The task: find the pressure at which BaSrO2 (P4/mmm) has a volume per atom of 18.01 Å³, to within 0.10 Å³. Each run is a PBE calculation in CP2K 2026.2. Keep in mind that runs can be done at 0, 3, 6 and 12 GPa and nowhere in between.

We start at 0 GPa and get 20.33 Å³. Because pressure lowers the volume per atom, a value that is too high points to 6 GPa. That run gives 18.97 Å³. Draw a straight line through the last two results: it hits the target near 10.2 GPa. The nearest setting we can use is 12 GPa, and it gives 17.99 Å³. This is within the tolerance, so the search stops here.

All runs described so far are collected in the following table in the order of calculation.

```
pressure (GPa)  volume per atom (Å³)
0                              20.33
6                              18.97
12                             17.99
```